Which biaxial strain in the (10-10) plane gives Ba2BiSbO6 (R-3) an in-plane stress of 0.76 GPa, within 0.30 GPa? Calculations with PBEsol in the unnamed code will tell us. Our options for the calculation are -1.6, -0.8, +0.8 and +1.6 %. Any answer has to be one of these.

At -0.8 %, the first calculation comes out at -1.29 GPa. Here is the reasoning. The value is too low, and more stretching needs more tensile stress. Following that, we pick +0.8 % and get 0.63 GPa. Close enough to 0.76 GPa, and the search ends after two runs.